## Finding a crystal of the right formation energy among crystals that contain lanthanum

Among 12 crystals that contain lanthanum, we look for one whose formation energy is -2.438 eV/atom, allowing 0.100 eV/atom. Each candidate's formation energy is calculated in turn using PBEsol in VASP.

The table below gives the mean atomic mass of each candidate, which is already known.

```
candidate	structure	mean atomic mass (u)
LaYGe2O7	C2	44
La2CoGeO6	P4/mmm	51
La2HgGeO6	P4/mmm	65
Li3LaBi2	P-3m1	96
La2ScFeO6	P4/mmm	47
LaLuYAlO6	R3	53
LaNiSb	half-Heusler	106
LaTiSnO6	I-4	45
LaZn2	Imma	90
LaGe2Sn2	P-3m1	104
La2AlPt3	R-3m	148
CaLa2BiO6	R-3	62
```

Among crystals that contain lanthanum, a higher mean atomic mass has mostly gone together with a higher formation energy in earlier results. This trend, which we apply only within crystals that contain lanthanum, guides our choice.

The search starts with LaZn2, for which the result is -0.351 eV/atom. Since the result is above the target, we turn to a crystal with a lower mean atomic mass, namely LaYGe2O7 (44 u). It gives -2.690 eV/atom. The result is too low, so we pick La2CoGeO6, which has a higher mean atomic mass of 51 u. Its calculation gives -2.479 eV/atom. For La2CoGeO6 we obtain -2.479 eV/atom, close enough to -2.438 eV/atom, so the search is complete after three runs.